Among 12 crystals of four elements, we look for one whose longitudinal speed of sound equals 8.2 km/s to within 0.2 km/s. The longitudinal speed of sound is calculated with PBEsol in ABINIT, one candidate after another.

Earlier calculations provide the volume per atom for each of the candidates, and we collect these values in the table that follows.

```
candidate   structure  volume per atom (Å³)
Zn3CdSeS3        P3m1                21.301
Sc2AlInN4        C2/m                10.823
ScAlGa2N4        Cmmm                 9.582
RbKIBr         P4/mmm                41.985
AlGaHgS4          I-4                22.197
Li2MoGeO6         R-3                 9.467
Ba2ZrSnO6      P4/mmm                14.371
Al2BAs2P         P3m1                18.949
Sr5CaBi2N2     I4/mmm                26.817
ZrTaCN         P4/mmm                11.372
CdMoSiO6         P312                11.146
Al2GaP2N           Cm                16.494
```

Since earlier results for crystals of four elements mostly pair a larger volume per atom with a lower longitudinal speed of sound, we can use the volume per atom to steer the search among these candidates.

Beginning with ScAlGa2N4, we find a longitudinal speed of sound of 8.6 km/s.

As the last result is too high, we pick ZrTaCN, whose volume per atom of 11.372 Å³ is larger, and find 7.2 km/s.

As the last result is too low, we pick Sc2AlInN4, whose volume per atom of 10.823 Å³ is smaller, and find 8.3 km/s.

This crystal thus meets the target of 8.2 km/s within the tolerance, and the search is complete after three runs.